Calculations with revPBE+D3(BJ) in VASP are used to find, among 16 crystals of two elements, one whose density equals 5.3 g/cm³ within 0.4 g/cm³. One candidate is calculated at a time. Listed below is the mean atomic mass of each candidate, which is known beforehand.

```
candidate            mean atomic mass (u)
Al2O3 (R-3)                          20.4
FeNi3 (Cu3Au type)                   58.0
SiC (zinc blende)                    20.0
TiTe2 (CdI2 type)                   101.0
SnSe (rock salt)                     98.8
GaP (zinc blende)                    50.3
MoS2 (P6_3/mmc)                      53.4
AlSn (WC type)                       72.8
InPd (CsCl type)                    110.6
WS (CsCl type)                      108.0
GaP (wurtzite)                       50.3
HfB (rock salt)                      94.7
Be2C (antifluorite)                  10.0
InP (rock salt)                      72.9
MgS (rock salt)                      28.2
NaCl (rock salt)                     29.2
```

For crystals of two elements, earlier results indicate that mean atomic mass and density mostly rise together. Candidates with a higher mean atomic mass are therefore expected to have a higher density.

Calculated first, SiC has a density of 3.3 g/cm³. Too low, so the search moves to a higher mean atomic mass. NaCl, with 29.2 u, gives 2.2 g/cm³. For NaCl, the value departed from the target against expectation, which indicates that the mean atomic mass is not the only relevant factor. Since the result is below target, FeNi3 is chosen for its higher mean atomic mass of 58.0 u. It gives 9.0 g/cm³. To bring the result down, a crystal with a lower mean atomic mass is chosen, namely GaP (zinc blende) at 50.3 u, and it yields 4.2 g/cm³. The straight line through the two most recent results reaches the target at a mean atomic mass of about 52.1 u. MoS2, whose mean atomic mass of 53.4 u is nearest, yields 5.4 g/cm³. The search therefore ends with this crystal, having required five runs in total.